This search looks for the pressure giving Cs2CdS2O6 (R-3m) a band gap of 5.040 eV, with a tolerance of 0.010 eV. Each run is an HSE06@PBE calculation in GPAW. The crystal structures had been relaxed beforehand with PBEsol. Worth bearing in mind that runs are limited to 0, 1.5, 3 and 6 GPa.

The first run, at 0 GPa, gives 4.969 eV. Value too low on the first run, at the limit of the range. With only one side left to try, 3 GPa is the obvious next step. It returns 5.119 eV. A straight line through the last two runs reaches the target at about 1.4 GPa. The nearest setting available is 1.5 GPa, which gives 5.043 eV. That is near enough to 5.040 eV. Search finished after three runs.